# Target density of MgZn3O4 (Amm2) and the corresponding share of Zn replaced by Cd

Calculations with SCAN in VASP were used to find the share of Zn replaced by Cd at which MgZn3O4 (Amm2) attains a density of 5.403 g/cm³, within 0.040 g/cm³. Runs are restricted to the settings 0, 33.3, 66.7 and 100 %.

A first run was made at 33.3 % and gave 5.140 g/cm³. As the value was too low and the direction of change was not yet known, a second run was made at 66.7 %. It gave 5.401 g/cm³. This result is within the tolerance, so the search was concluded.